Target: a mean nearest-neighbour distance of 2.558 Å, with a tolerance of 0.020 Å, from a pool of 9 crystals of three elements. We calculate candidates one by one with MACE-MPA-0 in MACE 0.3.16. This table gives the known mean atomic mass for every candidate.

| candidate | mean atomic mass (u) |
|---|---|
| CoCu2Pt (Pmmm) | 95.28 |
| TiCoGe (P-62m) | 59.81 |
| ZrNbC2 (R-3m) | 52.04 |
| In3BrO4 (P4/mmm) | 61.04 |
| Hf3SnO8 (I-42m) | 65.18 |
| AlIn2As3 (Imm2) | 80.23 |
| MgZn3O4 (I-42m) | 35.56 |
| KLaBi (Imm2) | 129.00 |
| Sn2Pb3O7 (Cmcm) | 80.92 |

For crystals of three elements, earlier results point to a pattern: when the mean atomic mass is higher, the mean nearest-neighbour distance is mostly larger as well. We choose candidates with that in mind.

1. The first calculation, for Hf3SnO8, gives a mean nearest-neighbour distance of 2.047 Å.
2. Too low. We move to a higher mean atomic mass and take CoCu2Pt, with 95.28 u, which gives 2.546 Å.

This is the crystal we were after, found after two runs.